# Target density of states near the Fermi level among crystals that contain iron

Task: find which of 10 crystals that contain iron has a density of states near the Fermi level of 0.66 states/eV per atom within 0.02 states/eV per atom, calculating the density of states near the Fermi level with PBE in SIESTA for one candidate at a time. Structures: relaxed with LDA before these calculations. Each candidate's mean atomic mass is known beforehand and given below.

```
candidate           mean atomic mass (u)
Fe3NiPdPt (P3m1)                    88.0
FeNi3 (Cu3Au type)                  58.0
Fe3CoNiPt (P4mm)                    80.0
FeCoNi4Pt2 (Pmmm)                   92.5
Fe3CoNiPt (P3m1)                    80.0
Fe3NiB2 (Fmm2)                      41.3
Li2InFeO4 (I-4m2)                   31.1
FePt (CsCl type)                   125.5
Fe3CoNiPd (P4mm)                    65.3
Fe2CoNi (Pmmm)                      57.3
```

In earlier results for crystals that contain iron, mean atomic masses and densities of states near the Fermi level mostly rise together, a higher mean atomic mass going with a higher density of states near the Fermi level. This guides the choice.

For Fe3CoNiPd, tried first, the density of states near the Fermi level comes out at 0.95 states/eV per atom. The result is too high. Fe3NiB2, with the lower mean atomic mass of 41.3 u, follows and gives 0.67 states/eV per atom. This matches 0.66 states/eV per atom within the tolerance, so this crystal is the one looked for.